### Which value of the biaxial strain in the (001) plane gives WSi2 (I4/mmm) the required c-axis Drude plasma energy

The task: find the biaxial strain in the (001) plane at which WSi2 (I4/mmm) has a c-axis Drude plasma energy of 3.19 eV, give or take 0.02 eV. Each trial is a PBEsol calculation run in GPAW. For this exercise, a calculation can be done at -2.25, -1.5, -0.75 and 0 %, but not in between or beyond these values.

We start at 0 %. The result is 3.06 eV.
We began at one end of the range and got a value below the target. The search can only continue in one direction now. Trying −1.5 % gives 3.30 eV.
Drawing a straight line through the last two points, we expect the target near −0.81 %. We run the closest setting, −0.75 %, and get 3.18 eV.
This meets the target of 3.19 eV within the tolerance, which took three runs in all.